### Reaching a target mean nearest-neighbour distance in Pb3TeSe2 (P-3m1) by adjusting the biaxial strain in the (0001) plane

The question is at which biaxial strain in the (0001) plane the mean nearest-neighbour distance of Pb3TeSe2 (P-3m1) reaches 3.118 Å, within 0.001 Å. Calculations with r2SCAN in VASP 6.6.1 are used to answer it. The accessible settings are limited to -1.5, -0.75, 0, +0.75 and +1.5 %.

Starting at +0.75 %, the calculation returns 3.126 Å. The value so far is too high. It is known that stretching a crystal usually moves its atoms apart. The next run therefore uses 0 %, which gives 3.118 Å. This lies within the tolerance of the target, and the search ends.